The question addressed here is which share of Sn replaced by Pb gives SnTe (rock salt) a Young's modulus of 65.2 GPa, with a tolerance of 0.4 GPa. The answer is obtained from PBE calculations in VASP 6.6.1. Runs can be carried out at 0, 25, 50, 75 and 100 % only.

A first calculation is carried out at 75 %. It gives 60.8 GPa. As the value is too low and its dependence on the setting is not yet known, the next run is made at 100 %, with the result 59.1 GPa. From the last two points, a linear estimate puts the target at roughly 10 %. Using 0 %, the nearest available setting, the calculation gives 67.5 GPa. Fitting a straight line to the two most recent runs gives an estimate of about 27 %. The nearest setting that can be used is 25 %, where the result is 65.2 GPa. The deviation from 65.2 GPa is within the tolerance. The search is therefore complete after four runs.